Which of 12 crystals of four elements has a density of 7.8 g/cm³, give or take 0.2 g/cm³? To answer this, we calculate the density of one candidate after another, using r2SCAN in the unnamed code.

To guide the choice, the table below lists the mean atomic mass of each candidate, which is already known.

| candidate | structure | mean atomic mass (u) |
|---|---|---|
| KZnPF | P4/nmm | 38.61 |
| YbBiSb2O4 | P4/mmm | 86.19 |
| BeCu2GeSe4 | I-4 | 65.58 |
| HgC2S2N2 | C2/m | 45.25 |
| BaZnPF | P4/nmm | 63.17 |
| RbMgSbO3 | R3m | 46.59 |
| CsMgBiO3 | R3m | 69.03 |
| Cu2ZnSnSe4 | I-4 | 78.38 |
| YbTl2ClO4 | P4/mmm | 85.16 |
| CaAlSiH | P3m1 | 24.04 |
| H6C2SO2 | Cmcm | 8.56 |
| KScMo2O8 | P-3m1 | 33.66 |

We can guide the search with a trend seen in earlier results for crystals of four elements: where the mean atomic mass is higher, the density is mostly higher as well.

1. Our first choice is CaAlSiH. Its density is 2.3 g/cm³.
2. Too low. A crystal with a higher mean atomic mass should bring us closer, so we try YbBiSb2O4 with 86.19 u, which gives 7.8 g/cm³.

This matches the target of 7.8 g/cm³, so the search stops after two runs.